## Finding the biaxial strain in the (0001) plane at which AlN (wurtzite) reaches a given density

At which biaxial strain in the (0001) plane does the density of AlN (wurtzite) come to 3.224 g/cm³, to within 0.009 g/cm³? We answer this question with PBE calculations in SIESTA 5.4.2. The search is restricted to the settings at which runs can be performed, namely -2, -1, 0, +1 and +2 %.

At 0 %, the initial run gives 3.177 g/cm³. As the value found so far is too low and stretching a crystal usually lowers its density, the search continues with -1 %. The result at this setting is 3.225 g/cm³. The result is within the tolerance, so the target of 3.224 g/cm³ is met and no further runs are needed.